The aim is to find, among 11 crystals of space group P4/nmm, one whose band gap equals 2.6 eV within 0.1 eV. Candidates are calculated one at a time with PBEsol, using Elk.

For each candidate, the mean atomic mass is available in advance, as listed below.

| candidate | mean atomic mass (u) |
|---|---|
| TiCu | 55.7 |
| KLiSe | 41.7 |
| RbNaS | 46.8 |
| Cu3Mo2 | 76.5 |
| RbLiO | 36.1 |
| LiAgS | 49.0 |
| RbLiSe | 57.1 |
| RbLiS | 41.5 |
| LiAgTe | 80.8 |
| TiAg | 77.9 |
| Ta2Cu3 | 110.5 |

Among crystals of space group P4/nmm, a higher mean atomic mass mostly goes with a smaller band gap, according to earlier results. The search uses this trend.

The calculation begins with RbNaS and yields 2.3 eV. This is below the target, so a crystal with a lower mean atomic mass is next: RbLiS, with 41.5 u. It gives 2.9 eV. A straight line through the two most recent results meets the target at a mean atomic mass near 44.1 u. The nearest remaining candidate, KLiSe with 41.7 u, gives 2.6 eV. With a result matching 2.6 eV, this crystal is the one sought, identified after three runs.